The question is which biaxial strain in the (001) plane brings the volume per atom of SrSe (rock salt) to 29.896 Å³ within 0.200 Å³. It is answered by runs with PET-OMat-S in UPET 0.3.1. Results can be obtained at -3, -1.5, 0, +1.5 and +3 % only.

The search begins at 0 %, which gives 31.324 Å³.

So far the value is too high. It is known that stretching a crystal usually gives it more volume. This points to -1.5 % as the next setting. The result is 30.527 Å³.

The linear estimate from the last two runs is about -2.7 %. The next run uses the nearest available setting, -3 %, and gives 29.771 Å³.

This matches the target of 29.896 Å³ within the tolerance. The search stops here.